The aim is to find, among 14 crystals that contain sodium, a crystal whose minimum direct gap is 1.15 eV to within 0.10 eV. Candidates were calculated one after another using LDA in CP2K 2026.2. All calculations start from structures relaxed with PBE.

For every candidate, the mean atomic mass is known beforehand and given below.

\begin{tabular}{lrr}
\hline
candidate & structure & mean atomic mass (u) \\
\hline
NaZnP2HO7 & P-1 & 21.9 \\
Na4H3F & P4/mmm & 14.2 \\
NaNO3 & R-3c & 17.0 \\
NaAlAsI & Fmmm & 62.9 \\
Na5AgF6 & P2/m & 28.1 \\
NaCaAsO4 & Pnma & 28.9 \\
RbNa3F4 & Cmmm & 28.8 \\
NaYZr2O6 & Amm2 & 39.0 \\
Na3Sb & P6\_3/mmc & 47.7 \\
K2NaCl3 & I4/mmm & 34.6 \\
Na2SO4 & Fddd & 20.3 \\
Rb3NaH4 & Pmmm & 35.4 \\
Na2S & Pnma & 26.0 \\
K2NaAlAs2 & Ibam & 46.3 \\
\hline
\end{tabular}

In earlier results for crystals that contain sodium, crystals with a higher mean atomic mass have mostly shown a smaller minimum direct gap. This observation is used to choose among the candidates.

The search begins with NaNO3, which gives 3.17 eV.

As the result exceeds the target, the search moves to a higher mean atomic mass. The next candidate, K2NaCl3 (34.6 u), yields 4.42 eV.

With K2NaCl3, the result departed from the target despite the rule of thumb. Other factors besides the mean atomic mass evidently play a part, and the search goes on. To lower the result, a candidate with a higher mean atomic mass is needed. NaAlAsI, at 62.9 u, gives 1.14 eV.

Since the value is within the tolerance, this crystal is identified as the one sought, and no further candidates need to be examined.